Finding a crystal with the wanted formation energy among crystals of space group P2/m

Using PBE in CP2K, I went through 13 crystals of space group P2/m one at a time to find one with a formation energy of -1.87 eV/atom, allowing 0.07 eV/atom.

The table below lists the volume per atom of each candidate, taken from earlier calculations.

| candidate | volume per atom (Å³) |
|---|---|
| ZrGe3O8 | 10.694 |
| GaInAg2O4 | 14.015 |
| Li2GaInO4 | 10.362 |
| RuMo7 | 15.702 |
| SnPbP2 | 28.529 |
| ZrHfNb2Se8 | 22.164 |
| ZrVMo2 | 16.523 |
| Y3Sc2InN6 | 13.471 |
| CaZn2AsP | 22.457 |
| ZrHf2N2 | 14.088 |
| TiNb3 | 17.864 |
| CoNiRu2Si8 | 14.133 |
| AlW3 | 15.744 |

Earlier results for crystals of space group P2/m showed that those with a larger volume per atom mostly had a higher formation energy, so I used that to guide the choice. I started with ZrVMo2, which gave 0.07 eV/atom. Since the value was too high, I went for ZrGe3O8, with a smaller volume per atom of 10.694 Å³. It came out at -1.92 eV/atom. Since that was close enough to -1.87 eV/atom, this crystal was the one sought.